At what biaxial strain in the (100) plane does the strain normal to the plane of TaNbO5 (P2/m) come to -0.653 %, within 0.070 %? To answer this, we ran calculations with PBEsol in VASP at a sequence of settings. The set of settings we were able to run comprises -1, -0.5, +0.5 and +1 % and nothing else.

Our starting point was +0.5 %, where the calculation gave -0.347 %. Since a crystal that is stretched in a plane usually gets thinner across it, and the value found so far was too high, the search shifted to +1 %, where the result was -0.687 %.

The result matches the target of -0.653 % within the tolerance, and with two runs made the search was finished. By interpolation between the runs, exactly -0.653 % corresponds to a setting of about +0.950 %.